One candidate at a time, PBE calculations in VASP give the work function of 10 films that contain aluminium until one reaches 4.123 eV, within 0.050 eV. Known from earlier calculations, the mean nearest-neighbour distance values of the candidates are as follows.

```
candidate       crystal structure                     film  mean nearest-neighbour distance (Å)
TiAl2(001)               I4_1/amd                   12.0 Å                                2.733
Al3Ru2(001)                     –   7 Å, Al at the surface                                2.536
AlB2P3(11-20)                P3m1                    5.1 Å                                2.007
Al4P2S3(11-20)                  –    8 Å, S at the surface                                2.285
Al2CuRu(110)                 Cmme                    4.3 Å                                2.499
InAlSb2(010)                   Cm                   11.5 Å                                2.861
Al2Ni(010)                 P2_1/m                    7.0 Å                                2.388
AlCo(010)                    C2/m                    7.7 Å                                2.440
AlInBi2(11-20)               R-3m                    8.5 Å                                2.963
Ti2Al3Co5(110)                  –  10 Å, Ti at the surface                                2.450
```

For films that contain aluminium, a larger mean nearest-neighbour distance has mostly come with a smaller work function in earlier results, and the choice uses this. Ti2Al3Co5(110) comes first, with a work function of 4.629 eV. Too high. A crystal with a larger mean nearest-neighbour distance comes next: TiAl2(001), at 2.733 Å. It gives 4.253 eV. The last two points suggest, on a straight line, a mean nearest-neighbour distance of about 2.831 Å. With 2.861 Å, InAlSb2(010) is the closest remaining choice, giving 4.282 eV. Against the tendency, InAlSb2(010) landed further from the target. Clearly mean nearest-neighbour distance alone does not decide. To bring the value down, the next candidate has a larger mean nearest-neighbour distance: AlInBi2(11-20) (2.963 Å). It returns 4.153 eV. Done in four runs: this crystal is the one that was looked for.